## Finding a target band gap among crystals that contain silicon

Sought is a crystal among 9 crystals that contain silicon whose band gap is 0.603 eV (within 0.090 eV). Candidates are calculated one after the other with r2SCAN, using VASP 6.6.1. The crystal structures had been relaxed with PBE before these calculations.

Already available for all candidates is the mean atomic mass, as listed below.

```
candidate    structure  mean atomic mass (u)
Ta2NbSi4Ge2         C2                 79.16
MgSiSb2         Pna2_1                 73.98
Co2NiSiGe        P-6m2                 55.45
Si3Ge3Sn4         Imm2                 77.70
SiGeSn2O8         C2/m                 38.84
NbW4Si9Ge         I4mm                 76.91
TiSi3O8           Immm                 21.68
CoNi2RuSi8          Cm                 41.84
Si2GeSnO8           Pm                 31.29
```

Previous calculations on crystals that contain silicon mostly show a smaller band gap for those with a higher mean atomic mass. The search was guided accordingly.

A first calculation for MgSiSb2 yields 0.987 eV.

The value lies above the target, and a candidate with a higher mean atomic mass is taken: Si3Ge3Sn4 (77.70 u), which gives 0.000 eV.

The linear estimate from the last two results is a mean atomic mass of about 75.43 u. The remaining candidate nearest to that is NbW4Si9Ge, at 76.91 u, and it gave 0.000 eV.

Search outcome: no match. According to the guiding rule and the values computed so far, the wanted crystal should have a mean atomic mass in the range 73.98 u to 76.91 u. No candidate left untested falls within this range. The closest value, 0.987 eV, was given by MgSiSb2.